Here's the question: at which biaxial strain in the (0001) plane does the band gap of Ga3As2P (P3m1) reach 0.92 eV, to within 0.01 eV? We answer it with G0W0@PBEsol calculations in VASP. Just so it's clear where the structures come from, they had been relaxed with PBE beforehand, not with the method used for these values. Before guessing, remember that the setting can only be 0, +0.5, +1 and +1.5 %, because those are the runs we are able to do.

We start at 0 % and get 1.22 eV. Look at where we started: an end of the range, and the value was already too high. Only one direction is left, so we go to +1 %, which gives 1.04 eV. Drawing a straight line through these two points, the target falls at roughly +1.67 %. We go to +1.5 %, the closest setting we can use, and get 0.92 eV. Here the result is inside the tolerance, and the search is done after three runs.